**Searching crystals that contain manganese for a given Fermi velocity**

I look for a Fermi velocity of 3.6 ×10⁵ m/s, within 0.1 ×10⁵ m/s, among 8 crystals that contain manganese. The calculations are done with PBE in PySCF, one crystal at a time. I already know the mean atomic mass of all candidates. Here it is:

| candidate | structure | mean atomic mass (u) |
|---|---|---|
| VMn | CsCl type | 53 |
| MnCu3 | P4/mmm | 61 |
| ZrVMnOs | F-43m | 97 |
| MnZnNi2 | Pmmm | 59 |
| MnSe | NiAs type | 67 |
| MnTe | NiAs type | 91 |
| MnZnNiSn | P4mm | 74 |
| MnAlNiAg | P4mm | 62 |

Earlier results tell me that, for crystals that contain manganese, the Fermi velocity mostly goes down when the mean atomic mass goes up. This guides which candidate I try next.

1. Starting with MnZnNi2, I get 4.8 ×10⁵ m/s.
2. The result is too high. The next candidate should have a higher mean atomic mass, so I take MnTe, with 91 u, and obtain 4.6 ×10⁵ m/s.
3. Too high, then. I move to ZrVMnOs, whose mean atomic mass is higher at 97 u, and get 3.7 ×10⁵ m/s.

This is close enough to the target of 3.6 ×10⁵ m/s, so I stop here with this crystal after three runs.